Search among crystals that contain scandium for a given formation energy

Sought: a crystal, out of 9 crystals that contain scandium, whose formation energy is within 0.060 eV/atom of −2.052 eV/atom. Method: SG4. Program: VASP 6.6.1. One candidate per run.

Earlier calculations give the following values of the mean nearest-neighbour distance for the candidates.

| candidate | mean nearest-neighbour distance (Å) |
|---|---|
| Sc2ZnGa (P4/mmm) | 2.8662 |
| ScCuSe2 (I-42d) | 2.4462 |
| Sc2AlGa (P4/mmm) | 2.8882 |
| Sc2GaCu (P4/mmm) | 2.8377 |
| ScHfN2 (R-3m) | 2.2313 |
| ScTiN2 (R-3m) | 2.1413 |
| BaScGeF (P4/nmm) | 2.6864 |
| ScIn3C3 (P6_3/mmc) | 2.2644 |
| Sc2GaAg (P4/mmm) | 2.9113 |

Among crystals that contain scandium, a larger mean nearest-neighbour distance mostly goes with a higher formation energy, according to earlier results. The choice of the next candidate follows this trend.

The search begins with Sc2GaCu, for which the calculated formation energy is −0.463 eV/atom.

This is too high, so a crystal with a smaller mean nearest-neighbour distance is next: ScHfN2, with a mean nearest-neighbour distance of 2.2313 Å. It gives −2.020 eV/atom.

This crystal satisfies the tolerance for the target value −2.052 eV/atom, which ends the search after two runs.